Calculations with AM05 in SIESTA 5.4.2 are used to find the strain along [0001] under uniaxial stress that brings the uniaxial stress of CoPdSO (R3m) to 8.75 GPa within 0.90 GPa. Only the following settings can be evaluated: -2.4, -1.2, +1.2 and +2.4 %.

At -2.4 %, the initial run gives -9.28 GPa. At this stage the result is too low. It is known that more stretching needs more tensile stress. The search therefore moves to -1.2 %, where the value is -4.60 GPa. A straight line through the last two runs reaches the target at about +2.2 %. The nearest available setting is +2.4 %, which gives 8.94 GPa. The result is close enough to the target, and the search stops after three runs.